Out of 12 crystals of space group P6/mmm, we want the one with a Debye temperature of 249.1 K within 10.0 K. The Debye temperature comes from PET-OMat-S calculations in UPET 0.3.1, done candidate by candidate.

Below is the mean atomic mass of each candidate, known before the search starts.

```
candidate,mean atomic mass (u)
WB2,68.49
In2Ni3Au,100.45
LaPd2Ge3,94.94
Al2Mo,49.97
LuPt5,191.73
LaCu2,88.67
LaRu3Sn2,113.26
CaTiGa4,61.14
LaFe5,69.69
LaFe3Si2,60.44
FeB2,25.82
Li2Pt,69.65
```

For crystals of space group P6/mmm, earlier results show a Debye temperature that is mostly lower where the mean atomic mass is higher. We let this guide which candidate to try. Our first calculation is for WB2: 479.1 K. To bring the value down we choose a higher mean atomic mass: LaRu3Sn2 has 113.26 u and gives 296.7 K. The result is above the target. We move to a higher mean atomic mass and pick LuPt5 (191.73 u), which gives 253.6 K. LuPt5 gives 253.6 K, within tolerance. We needed three runs to find it.